### Finding the biaxial strain in the (110) plane at which SiC (zinc blende) reaches a target volume per atom

This search varies the biaxial strain in the (110) plane for SiC (zinc blende) until its volume per atom comes within 0.040 Å³ of 10.502 Å³. Each run uses PET-OMat-S in UPET. Runs are possible only at 0, +1.5, +3 and +4.5 %.

We start at +1.5 % and get 10.752 Å³.

With the value too high, the search turns to 0 %, because stretching a crystal usually gives it more volume. The run gives 10.476 Å³.

With 10.476 Å³ at 0 %, the search ends after two runs.

Interpolation between the runs gives about +0.14 % for exactly 10.502 Å³.